Target: a volume per atom of 27.45 Å³ for TaPtTe5 (Cmcm), with a tolerance of 0.10 Å³. We vary the biaxial strain in the (010) plane and calculate each case with r2SCAN+D3(BJ) in VASP. Only -3, -1.5, 0, +1.5 and +3 % are possible settings for a run here.

We start at 0 % and get 27.99 Å³.

So far the result is too high. The physics helps here: stretching a crystal usually gives it more volume. Following that, we run -1.5 % and obtain 27.39 Å³. This is close enough to 27.45 Å³, within the tolerance. The search ends after two runs.